## A wanted minimum direct gap within a set of crystals of three elements

Using GPAW with HSE06@PBE, we calculate the minimum direct gap of one candidate at a time until one of the 10 crystals of three elements comes within 0.10 eV of 3.14 eV. The crystal structures were relaxed beforehand with a different method, PBEsol.

Here are the candidates together with their known mean atomic mass.

| candidate | mean atomic mass (u) |
|---|---|
| Pb3Te2Se (P-3m1) | 159 |
| Ga2In3N5 (Cm) | 55 |
| Ca3AsCl3 (Pm-3m) | 43 |
| Al4GaAs5 (Imm2) | 55 |
| BaPSe3 (P2_1/c) | 81 |
| YPO4 (I4_1/amd) | 31 |
| LiNbO3 (P4mm) | 30 |
| Ba2PtH6 (Cmce) | 53 |
| WTeO6 (P4mm) | 51 |
| Zr2N2O (I4/mmm) | 45 |

For crystals of three elements, earlier results give a useful rule: the mean atomic mass and the minimum direct gap mostly move in opposite directions, so a higher mean atomic mass points to a smaller minimum direct gap. We let this guide the search.

For Pb3Te2Se, our first candidate, the calculation gives 0.86 eV.

Too low. We therefore choose BaPSe3, with a lower mean atomic mass of 81 u, and obtain 3.10 eV.

So this crystal fits the target within the tolerance, and we stop here.